## Search over number of layers for a wanted band gap of PtO2 (CdI2 type)

The aim was to find the number of layers at which the band gap of PtO2 (CdI2 type) reached 1.72 eV, within 0.02 eV. Calculations with r2SCAN+D3(BJ) in VASP were used to answer this. The workflow allowed runs at 1, 2, 3 and 4 layers and at no other settings.

Starting at 1 layer, the calculated value was 2.03 eV. A value that was too high came from the first run, which had used the setting at the end of the range. The search therefore continued with 3 layers on the only side left, and this run gave 1.73 eV. The result lay close enough to the target of 1.72 eV, so the search stopped here.